## Setting biaxial strain in the (010) plane to obtain a target volume per atom for Zn2As2O7 (C2/m)

The question was which biaxial strain in the (010) plane gave Zn2As2O7 (C2/m) a volume per atom of 12.060 Å³, within 0.010 Å³. It was answered with calculations using PBEsol in VASP 6.6.1. Runs were possible only at the following settings: -2, -1, 0, +1 and +2 %.

Starting at 0 %, the calculated value was 11.899 Å³. Because stretching a crystal usually gives it more volume, a result that was too low indicated which side to search next. The workflow ran +2 % and obtained 12.058 Å³. This met the tolerance, and no further runs were needed. In total, two runs were made.